The question addressed here is what strain along [110] under uniaxial stress gives Co2Cu2SbAs (P4mm) a density of 8.346 g/cm³, to within 0.005 g/cm³. Each step is a calculation with PBE, carried out in VASP. The available settings are limited to -0.75, 0, +0.75 and +1.5 %.

A first calculation at 0 % returns 8.389 g/cm³.
The current value is too high, and stretching a crystal usually lowers its density. The search therefore continued with +0.75 %, which produced 8.361 g/cm³.
Drawing a straight line through the last two results puts the target near +1.15 %. At +1.5 %, the nearest setting available, the value is 8.334 g/cm³.
The settings +0.75 % and +1.5 % are adjacent, and their results bracket 8.346 g/cm³. Neither is close enough, so no setting is accepted. The nearest result is 8.334 g/cm³, from +1.5 %, and a straight line between the two points crosses the target at about +1.17 %.